### Finding the pressure that gives Li3InSe2 (Cmme) a chosen density

For Li3InSe2 (Cmme), the density depends on the pressure. The search seeks a density of 3.52 g/cm³, within 0.02 g/cm³. The calculations use VASP with PBEsol. Runs can be made at 0, 0.5, 1 and 1.5 GPa only.

At 0 GPa, the first result is 2.78 g/cm³. The last result was too low. In general, pressure raises the density. This led to 0.5 GPa as the next setting, with a result of 3.41 g/cm³.

The direction was right, but the step was too short. A run at 1 GPa follows. The result is 3.46 g/cm³. A linear estimate from the last two runs puts the target near 1.60 GPa. The closest setting is 1.5 GPa, which gives 3.52 g/cm³. This is close enough to the target. The search took four runs in all.